# Finding the pressure at which ZrCo6Si3Ge3 (P-6m2) reaches a set volume per atom

Question: which pressure gives ZrCo6Si3Ge3 (P-6m2) a volume per atom of 12.24 Å³, within 0.02 Å³? It is answered by runs with PBEsol in Quantum ESPRESSO. The setting must be one of 0, 1.5, 3 and 6 GPa, as no other runs are possible.

Starting at 6 GPa, the result is 11.92 Å³. Next step: 1.5 GPa, chosen because the value is too low and pressure lowers the volume per atom. This run gives 12.16 Å³. Drawing a straight line through the last two results puts the target at about 0.0 GPa, so 0 GPa is run next and gives 12.25 Å³. That result is close enough to the target of 12.24 Å³, and the search stops after three runs.